# Search over biaxial strain in the (0001) plane for a chosen in-plane stress of Si4Ge7Sn3 (R3m)

The task is to find the biaxial strain in the (0001) plane at which the in-plane stress of Si4Ge7Sn3 (R3m) reaches 1.047 GPa, within 0.200 GPa. Calculations with PBE in VASP answer this. Calculations are available only at -1.6, -0.8, +0.8 and +1.6 %.

A first calculation at -0.8 % yields -1.148 GPa.
A result that is too low calls for a change of setting. The change is chosen because more stretching needs more tensile stress. +0.8 % is taken next. It yields 1.064 GPa.
This is within the tolerance. The search ends here.